So, for TaAl3 (I4/mmm): which strain along [001] under uniaxial stress brings its volume per atom to 16.09 Å³, to within 0.02 Å³? We'll work it out with PBE, using GPAW. The runs are limited to -2, -1, 0, +1 and +2 %, with nothing in between.

Our first run is at 0 %, and it comes out at 15.98 Å³. So far the result is too low. The physics helps here: stretching a crystal usually gives it more volume. Following that, we pick +2 %, which comes out at 16.20 Å³. If you draw a straight line through the last two points, it reaches the target near +1.0 %. So we go to +1 %, the closest available, and get 16.09 Å³. This result meets the target within the tolerance, and with three runs made, we're finished.